**Finding the biaxial strain in the (10-10) plane that gives a target density for CaMg2Sb2 (P-3m1)**

The aim is the biaxial strain in the (10-10) plane at which CaMg2Sb2 (P-3m1) has a density of 3.986 g/cm³ (tolerance 0.010 g/cm³). Runs were done with PBEsol in VASP. The setting can only take the values -1.2, 0, +1.2 and +2.4 %.

At 0 % the result is 3.960 g/cm³.
Current result: too low. Stretching a crystal usually lowers its density, so the correction points one way, and −1.2 % is the next run. It gives 4.025 g/cm³.
Neither −1.2 % nor 0 % gets within the tolerance, although the two are neighbours and their results enclose 3.986 g/cm³. Closest: 0 % (3.960 g/cm³). If the value varied linearly between them, the target would be reached at about −0.5 %.